For ZnSe (zinc blende), the share of Zn replaced by Cd giving a linear thermal expansion coefficient at 300 K of 5.1 ×10⁻⁶/K (within 0.2 ×10⁻⁶/K) is determined by a series of PBEsol runs in VASP. Calculations are available for 0, 25, 50, 75 and 100 % only.

At 100 %, the first run yields 3.8 ×10⁻⁶/K.

The first run was made at the extreme setting and gave a value that is too low, so only settings on one side remain. The next run, at 75 %, gives 5.0 ×10⁻⁶/K.

This is within the tolerance, and the search is ended.